Which of 10 crystals that contain titanium has a shear modulus of 101 GPa, within 3 GPa? The shear modulus is calculated for one candidate at a time with PBEsol in the unnamed plane-wave code.

The candidates and their formation energy, as found in earlier calculations, are as follows.

| candidate | formation energy (eV/atom) |
|---|---|
| Ti2NbMoN4 (Cmmm) | -1.323 |
| Ti2Al2NiCu2Pt (P-4m2) | -0.606 |
| TiTaW2 (Heusler) | -0.020 |
| TiTa2NbGe4 (I-4m2) | -0.161 |
| Ti3N (P6_322) | -1.082 |
| TiWSi4 (F222) | -0.537 |
| TiCrSiC3 (P3m1) | 0.133 |
| Ti2GeSnO8 (Immm) | -2.410 |
| LiTiO2 (R-3m) | -2.710 |
| Ti6Co2NiW3 (Cmmm) | -0.210 |

Among crystals that contain titanium, a higher formation energy has mostly gone with a lower shear modulus in earlier results, and the search uses this as a guide. The calculation for TiCrSiC3, the first candidate, gives 36 GPa. Since the value is too low, the search turns to a lower formation energy, choosing Ti2NbMoN4 (-1.323 eV/atom). It gives 154 GPa. On a straight line through the two latest results, the target corresponds to a formation energy near -0.669 eV/atom. Next is Ti2Al2NiCu2Pt, the closest of those left at -0.606 eV/atom. It gives 55 GPa. A linear estimate places the target at a formation energy of about -0.939 eV/atom. The nearest candidate still available is Ti3N, with -1.082 eV/atom, and its result is 76 GPa. The search ended without a match. Judging by the results so far and the rule that guided the search, the wanted crystal should have a formation energy between -1.323 eV/atom and -1.082 eV/atom, but none of the untried candidates falls in that range. The closest result was that of Ti3N, at 76 GPa.